The aim is to identify which of 13 crystals of space group P-4m2 has a minimum direct gap of 1.54 eV, to within 0.07 eV. The minimum direct gap is calculated with revPBE in Elk, one candidate at a time. Structural relaxation had been carried out beforehand with PBEsol, and the resulting structures were used without further change. The following table lists the known mean atomic mass of each candidate.

| candidate | mean atomic mass (u) |
|---|---|
| LuNbO4 | 55 |
| YNbO4 | 41 |
| ZrHfO4 | 56 |
| InAlSb2 | 96 |
| GaAlP2 | 40 |
| NbInO4 | 45 |
| AlGa2InP4 | 51 |
| AlGa3As2P2 | 56 |
| In2AsP | 84 |
| ScNbO4 | 34 |
| AlGa2InAs4 | 73 |
| Ga2AsP | 61 |
| Al2AsP | 40 |

Among crystals of space group P-4m2, a higher mean atomic mass has generally been found to accompany a smaller minimum direct gap in earlier results. The selection of candidates is guided accordingly.

1. For ScNbO4, the first crystal considered, the minimum direct gap comes out as 2.24 eV.
2. The result is above the target, which points to a crystal with a higher mean atomic mass. For AlGa2InP4, with a mean atomic mass of 51 u, the value obtained is 1.53 eV.

The deviation from the target lies within the tolerance. This crystal is accordingly the one sought, found after two runs.